### A target formation energy sought across crystals of four elements

Calculations with LDA in VASP are used to find, among 15 crystals of four elements, one whose formation energy equals -1.3506 eV/atom within 0.0800 eV/atom. One candidate is calculated at a time.

The table below lists, for each candidate, the volume per atom obtained in earlier calculations.

```
candidate   structure  volume per atom (Å³)
YSc2AlO6           R3                  10.8
NaAg2Au2P4      P-3m1                  19.9
Cs2CdSe2O6       R-3m                  17.5
TiTaPN          I-4m2                  12.7
Hf3V2CN4         R-3m                  10.1
LiGaCdPt        F-43m                  15.1
Zr2Ni2SiGe     Pmn2_1                  14.6
SiGePb2O8        C2/m                  11.0
VTl2CS          P-6m2                  18.7
Li3Hg2SbO6       C2/m                  11.3
HfGe3Sn4N8         Pm                  14.1
Zr3V2CN4         R-3m                  10.4
YFeAsO         P4/nmm                  14.5
Ta4WCN4          P3m1                  10.5
Ta2W3C2N3          Pm                  10.3
```

In earlier results for crystals of four elements, the formation energy was mostly higher when the volume per atom was larger. This tendency is used to select among the candidates.

For YSc2AlO6, the first crystal calculated, the formation energy is -3.7940 eV/atom. Too low, so the search moves to a larger volume per atom. VTl2CS, with 18.7 Å³, gives 0.2841 eV/atom. A straight line through the last two results puts the target at a volume per atom of about 15.5 Å³. Of the remaining candidates, LiGaCdPt comes nearest (15.1 Å³) and gives -0.5268 eV/atom. On a straight line through the last two points, the target corresponds to a volume per atom of approximately 11.4 Å³. The nearest remaining crystal, Li3Hg2SbO6 (11.3 Å³), gives -1.5613 eV/atom. A linear estimate from the last two results places the target near a volume per atom of 12.1 Å³. The closest remaining candidate is TiTaPN, at 12.7 Å³, which yields -0.9973 eV/atom. After five runs, the search is complete and has not found the wanted crystal. The interval from 11.3 Å³ to 12.7 Å³ is where its volume per atom is expected to lie, judging by the results so far and the search rule, yet no remaining candidate falls inside it. The value closest to the aim of -1.3506 eV/atom was -1.5613 eV/atom, obtained for Li3Hg2SbO6.